We wish to determine the thickness of a film with (010) faces for which ScAlN2 (Pmmn) has an electron affinity of 2.961 eV, allowing a tolerance of 0.030 eV. Each trial is a calculation with PBEsol, carried out in GPAW 26.7.0 with local orbitals. The search is restricted to the settings at which runs can be performed, namely 4.4, 6.5, 8.7 and 10.9 Å.

A first calculation at 4.4 Å gives a value of 2.604 eV. The first run was placed at one end of the range of settings, and its result came out too low. Only settings on one side are left to try, so the search moves to 8.7 Å, which gives 3.073 eV. The runs at 4.4 Å and 8.7 Å bracket the target. A calculation at 6.5 Å, between these two, gives 2.978 eV. This agrees with the target within the tolerance, and the search concludes.